## Target band gap search in crystals of space group Amm2

Among 13 crystals of space group Amm2, we look for a band gap of 2.0 eV, to within 0.2 eV, running PBE0@PBE in GPAW for one candidate after another. Prior to these calculations, PBE was used to relax the structures.

Known values of mean atomic mass for the candidates are as follows.

| candidate | mean atomic mass (u) |
|---|---|
| NaNbO3 | 33 |
| In4AsP3 | 78 |
| LiYZr2O6 | 37 |
| Sr2ZrSnO6 | 48 |
| BaHf2SnO6 | 71 |
| Mg3ZnTeS3 | 45 |
| KYZr2O6 | 41 |
| SiC7 | 14 |
| Ga4AsP3 | 56 |
| NaYZr2O6 | 39 |
| Mg4TeS3 | 40 |
| Zr3HfSe8 | 90 |
| CaBe3O4 | 16 |

Guiding the choice is a trend from earlier results for crystals of space group Amm2: those with a higher mean atomic mass mostly have a smaller band gap.

The first candidate is CaBe3O4, and its band gap comes out as 6.2 eV.

That is too high, so a crystal with a higher mean atomic mass is next: BaHf2SnO6, whose mean atomic mass is 71 u. It gives 5.2 eV.

Too high. Turning to a higher mean atomic mass, the next candidate is Zr3HfSe8 (90 u), which gives 1.9 eV.

Target reached: Zr3HfSe8 gives 1.9 eV, close enough to 2.0 eV, after three runs in all.